## Finding the pressure at which GeSnTeS (P4/mmm) has the wanted lattice parameter c

At which pressure does GeSnTeS (P4/mmm) reach a lattice parameter c of 5.68 Å, within 0.01 Å? We settle this with LDA calculations done in CP2K. The calculations can be done at 0, 2, 4 and 6 GPa and at no other settings.

The search begins at 0 GPa, with a result of 5.74 Å. Our current value was too high. Physics helps here: pressure usually shortens the lattice parameters. That fixes the side of the next setting, 4 GPa, and the run there gave 5.63 Å. The last two runs define a straight line that crosses the target at about 2.2 GPa. At 2 GPa, the closest setting we can use, the result is 5.68 Å. This lies close enough to the target value of 5.68 Å, so no further runs are needed.